Our task is to find the share of Mg replaced by Zn at which MgO (Pm-3n) has a band gap of 4.4 eV, within 0.1 eV. Calculations with HSE06@PBE, run in GPAW 26.7.0, will answer it. The crystal structures used here had been relaxed beforehand with PBE. The choice is restricted to 0, 16.7, 66.7, 83.3 and 100 %, since these are the only settings at which a run can be made.

At 66.7 %, the starting point, the result is 3.2 eV. The value is too low, but from one run we cannot tell the direction. So we try 0 %, which gives 4.4 eV. This result lies within the tolerance, which completes the search.